To find which of 8 crystals that contain vanadium reaches an elastic constant C33 of 364 GPa within 10 GPa, we ran SevenNet-0 calculations in SevenNet, one candidate at a time. From earlier calculations we had the following values of formation energy for the candidates.

| candidate | structure | formation energy (eV/atom) |
|---|---|---|
| ZrTaVN3 | P-6 | −1.01 |
| VMnFe4 | P6_3mc | −0.05 |
| HfV3CN3 | P4mm | −1.04 |
| TiTaVN3 | P-6 | −1.06 |
| Ta4NbVN6 | P-6 | −0.91 |
| Ti2V | P-6m2 | 0.09 |
| VFeC | P3m1 | −0.26 |
| VMoN2 | R-3m | −0.66 |

We used a trend from earlier results for crystals that contain vanadium: those with a higher formation energy mostly have a lower elastic constant C33.

A first calculation for ZrTaVN3 gave 551 GPa. Too high. The next candidate, VMoN2, had a higher formation energy of −0.66 eV/atom and came out at 365 GPa. It was within the tolerance, so this crystal was the one sought and the search stopped.